Our target is a density of 6.981 g/cm³ for WMo3Se5S3 (P3m1), with a tolerance of 0.030 g/cm³. The quantity to vary is the biaxial strain in the (0001) plane. Calculations are done with PET-MAD-S 1.6+D3(BJ) in UPET 0.3.1. Runs are possible only at the settings -3, -1.5, 0, +1.5 and +3 %.

Step 1: run at 0 %. The value is 6.823 g/cm³. The value so far is too low. We know that stretching a crystal usually lowers its density. This tells us which side to search. The next setting is -3 %, and it gives 7.160 g/cm³.

From the last two points, a straight line predicts the target at roughly -1.4 %. We choose -1.5 %, which is closest. The result is 6.992 g/cm³. The result agrees with the target 6.981 g/cm³ within the tolerance. We stop after three runs.